At what biaxial strain in the (100) plane does the mean nearest-neighbour distance of Hf3SiO8 (Immm) reach 1.8944 Å, within 0.0010 Å? Calculations with LAK in VASP answer this. Only a limited set of settings is available. It consists of -2.25, -1.5, -0.75 and 0 %.

The first run, at 0 %, gives 1.9161 Å.

Our value is too high. Because stretching a crystal usually moves its atoms apart, the search moves toward -1.5 %. That run gives 1.9019 Å.

By a straight line through the last two points, the target lies at about -2.29 %. The run at -2.25 %, the nearest setting, gives 1.8951 Å.

It meets the tolerance. In total the search took three runs.

The next table collects the runs described above. Their order is the order in which they were made.

| strain (%) | mean nearest-neighbour distance (Å) |
|---|---|
| 0 | 1.9161 |
| -1.5 | 1.9019 |
| -2.25 | 1.8951 |